To determine the strain along [110] under uniaxial stress at which SiC (zinc blende) attains a uniaxial stress of −4.1 GPa, within 0.9 GPa, a series of PBEsol calculations was carried out in VASP. Calculations are available only at -2, -1, +1 and +2 %, so the search is confined to these settings.

At +1 %, the initial run yields 4.4 GPa. It is known that more stretching needs more tensile stress. As the result so far was too high, the search continued with −1 %, yielding −4.7 GPa. This lies within the tolerance, and the search ended there. An interpolation between the calculated points places an exact value of −4.1 GPa near −0.87 %.